## Setting the mean nearest-neighbour distance of AlGa3P4 (Cm) by varying the biaxial strain in the (001) plane

For AlGa3P4 (Cm), we look for the biaxial strain in the (001) plane that brings the mean nearest-neighbour distance to 2.4262 Å, within 0.0020 Å. The runs are done with GFN1-xTB in tblite 0.8.0. Runs can only be done at -1.5, 0, +1.5 and +3 %. Nothing in between is available.

At 0 %, the first calculation yields 2.4176 Å. We know that stretching a crystal usually moves its atoms apart. With the value so far too low, the next setting to try is +3 %. It gives 2.4363 Å.

From a linear estimate through the last two points, the target lies near +1.4 %. The closest available setting, +1.5 %, yields 2.4271 Å. This meets the target: at +1.5 %, the value is 2.4271 Å.